Calculations with PBE in Quantum ESPRESSO 7.5 seek the biaxial strain in the (010) plane at which the band gap of Sc3AlN4 (Pm) equals 0.91 eV, within 0.01 eV. The possible settings are -3, -2, -1 and 0 %. Values between them were not calculated.

The search starts at 0 %. This gives 1.07 eV. A result that is too high at an extreme setting leaves settings on one side only. The search therefore continued with -1 %. This run gave 0.99 eV. The last two runs define a straight line. It meets the target at about -2.0 %. The next run is at -2 %, the nearest setting. The result is 0.91 eV. This is within the tolerance, and the search ended.